The search seeks, among 9 crystals of three elements, one with a shear modulus of 101.0 GPa to within 4.0 GPa, calculating each candidate in turn with PET-OMat-S in UPET 0.3.1. For each candidate, the volume per atom from earlier calculations is as follows.

| candidate | volume per atom (Å³) |
|---|---|
| Zn2CoAu (P4/mmm) | 14.0 |
| Ta2NbC3 (P-3m1) | 11.3 |
| Cu3Pd3Sn2 (R3m) | 15.6 |
| Hg5Te4Se (Imm2) | 35.7 |
| Al2CoPt (P4/mmm) | 13.2 |
| La2ZnAu (P4/mmm) | 26.8 |
| TaBiSe4 (Cm) | 29.8 |
| Co3Ni3Sn2 (Pmm2) | 13.0 |
| HfVO4 (P-42_1m) | 11.5 |

In earlier results for crystals of three elements, those with a larger volume per atom mostly showed a lower shear modulus. Candidates are chosen with this in mind.

For TaBiSe4, the first candidate, the shear modulus comes out as 7.5 GPa. Too low, so the search turns to a smaller volume per atom, choosing Zn2CoAu (14.0 Å³), which gives 40.2 GPa. To raise the result, HfVO4, with a smaller volume per atom of 11.5 Å³, is calculated next: 102.0 GPa. The search ends here, as this crystal fulfils the requirement.